# Screening crystals of two elements by volume per atom

Calculations with PBE in VASP 6.6.1 are used to find which of 14 crystals of two elements has a volume per atom of 22.78 Å³, within 0.90 Å³. They are made for one candidate at a time. The table below gives the mean atomic mass of each candidate, which is known beforehand.

```
candidate     structure  mean atomic mass (u)
Al2O3               R32                    20
BeSe4             P-3m1                    65
Sc4As3            I-43d                    58
Sn4F              Pm-3m                    99
MgW           NiAs type                   104
LiSn2              P2/c                    81
Be3S5             Pm-3m                    23
Hg2Si      antifluorite                   143
Y2Ga              Pn-3m                    83
PC3          Cu3Au type                    17
IrBi          rock salt                   201
PbSe2            P4/mmm                   122
AlH7             P6/mmm                     4
SrCo2            I4/mmm                    68
```

Among crystals of two elements, a higher mean atomic mass has mostly gone together with a larger volume per atom in earlier results, and the search makes use of this. The first candidate is Sn4F, whose volume per atom comes out as 25.58 Å³. The result lies above the target. We therefore turn to a crystal with a lower mean atomic mass, namely LiSn2 (81 u), and obtain 24.66 Å³. A linear estimate from the last two results places the target near a mean atomic mass of 44 u. The closest candidate left is Sc4As3, with 58 u. It yields 19.62 Å³. Joining the last two results by a straight line, we expect the target at a mean atomic mass of about 72 u. Among those left, SrCo2 (68 u) is nearest and gives 22.69 Å³. This crystal satisfies the search, which ends here after four runs.